To find which of 10 crystals of space group I4mm reaches a volume per atom of 34.928 Å³ within 0.100 Å³, we ran SevenNet-0 calculations in SevenNet, one candidate at a time. Each candidate's mean atomic mass was available before the search:

```
candidate       mean atomic mass (u)
ZrGe2SnO6                         45
ZrSnPb2O6                         72
BaSrIrO4                          69
CaTiCuO4                          31
Ba3SrZr2Nb2O12                    53
SmMn2AlAs                         72
TiSnPb2O6                         68
Ta2V2Si4AsP3                      62
Cs2HgPdICl5                       88
HfSnPb2O6                         81
```

Earlier results had shown that, for crystals of space group I4mm, the mean atomic mass and volume per atom mostly rise together, a higher mean atomic mass going with a larger volume per atom. This informed the choice.

1. A first calculation for Ba3SrZr2Nb2O12 gave 14.763 Å³.
2. The value was below the target. We moved to a higher mean atomic mass and took Cs2HgPdICl5 (88 u), which gave 34.961 Å³.

This crystal met 34.928 Å³, which ended the search after two runs.